Sought: which of 9 films with (11-20) faces has a surface energy of 1.76 J/m², within 0.07 J/m². The surface energy is calculated with PET-OMat-S+D3(BJ) in UPET, one candidate at a time.

Earlier calculations give the following values of mean nearest-neighbour distance for the candidates.

| candidate | crystal structure | film | mean nearest-neighbour distance (Å) |
|---|---|---|---|
| K5BrCl4(11-20) | R-3m | 4.6 Å | 3.02 |
| AlGaO3(11-20) | R3c | 4.9 Å | 1.84 |
| Al2InN3(11-20) | P3m1 | 4.9 Å | 1.88 |
| TiSiC2(11-20) | P6_3mc | 8.1 Å | 1.88 |
| HgCdTe2(11-20) | R3m | 9.2 Å | 2.79 |
| MgZn2Cd2Te5(11-20) | R3m | 6.7 Å | 2.69 |
| ScInN2(11-20) | P3m1 | 7.1 Å | 2.07 |
| In3As2P(11-20) | P3m1 | 6.5 Å | 2.60 |
| Al2InP3(11-20) | P3m1 | 8.0 Å | 2.37 |

Earlier results for films with (11-20) faces show that those with a larger mean nearest-neighbour distance mostly have a lower surface energy. This was used to guide the choice. The first candidate is In3As2P(11-20), with a surface energy of 0.72 J/m². To bring the result up, ScInN2(11-20) is calculated next, with a smaller mean nearest-neighbour distance of 2.07 Å. It gives 1.76 J/m². This crystal meets the target. The search was completed in two runs.